I want the biaxial strain in the (0001) plane at which the band gap of MgBr2 (CdI2 type) reaches 4.225 eV, within 0.010 eV. I calculate it with WC in FLEUR. The structures were relaxed beforehand with PBE+D3(BJ). I have no settings other than -1, -0.5, 0, +0.5 and +1 % to work with.

At 0 % the result is 4.257 eV.

Above the target. To find the direction, I add a run at +1 %. It gives 4.123 eV.

The target sits between the results at 0 % and +1 %. So I run +0.5 %. Result: 4.190 eV.

I found no setting within the tolerance. Between the neighbours 0 % and +0.5 % the result passes 4.225 eV, at about +0.24 % if I draw a straight line. The nearer of the two is 0 %, with 4.257 eV.